Al8AsP7 (Cm): volume per atom against biaxial strain in the (010) plane

For Al8AsP7 (Cm), the volume per atom depends on the biaxial strain in the (010) plane. Using PBEsol in VASP, we search for the biaxial strain in the (010) plane that gives 21.66 Å³, within 0.05 Å³. Consider only -1, 0, +1 and +2 %, since runs at any other setting are not possible here.

Start with 0 %. The result is 21.34 Å³. With the value too low, the next setting is chosen on the side indicated by the fact that stretching a crystal usually gives it more volume. This is +2 %, and the result is 21.96 Å³. The line through the two most recent results meets the target at roughly +1.0 %. Rounded to an available setting, this is +1 %, giving 21.64 Å³. This lies within the tolerance, and the search ends.